Crystals of space group Pnnm that contain nitrogen: picking a crystal by its maximum zone-centre phonon frequency without LO shift

Among 8 crystals of space group Pnnm that contain nitrogen, you look for a maximum zone-centre phonon frequency without LO shift of 600.8 cm⁻¹, with a tolerance of 3.0 cm⁻¹. The calculations run one by one in UPET with PET-MAD-S 1.6.

We start from known values. The next table gives the bulk modulus of each candidate from earlier work.

```json
[
  {"candidate": "RuMoN2", "bulk modulus (GPa)": 290.69},
  {"candidate": "ZrMoN2", "bulk modulus (GPa)": 280.05},
  {"candidate": "TiMoN2", "bulk modulus (GPa)": 254.40},
  {"candidate": "NbMoN2", "bulk modulus (GPa)": 295.31},
  {"candidate": "WMoN2", "bulk modulus (GPa)": 326.97},
  {"candidate": "VMoN2", "bulk modulus (GPa)": 293.90},
  {"candidate": "HfMoN2", "bulk modulus (GPa)": 300.80},
  {"candidate": "TaMoN2", "bulk modulus (GPa)": 277.94}
]
```

Earlier results for crystals of space group Pnnm that contain nitrogen show that a higher bulk modulus mostly goes with a higher maximum zone-centre phonon frequency without LO shift. We use this to choose the next candidate.

1. The search begins with TaMoN2. The calculation yields a maximum zone-centre phonon frequency without LO shift of 560.9 cm⁻¹.
2. The value is too low. Next is HfMoN2, whose bulk modulus of 300.80 GPa is higher, and the result is 623.8 cm⁻¹.
3. From a linear estimate, the target sits at a bulk modulus of about 292.44 GPa. VMoN2, with 293.90 GPa, is the nearest candidate left and gives 606.9 cm⁻¹.
4. A straight line through the two latest results reaches the target at a bulk modulus of about 291.41 GPa. The best match left is RuMoN2 (290.69 GPa), and it yields 600.4 cm⁻¹.

That matches the target of 600.8 cm⁻¹, and the search ends after four runs.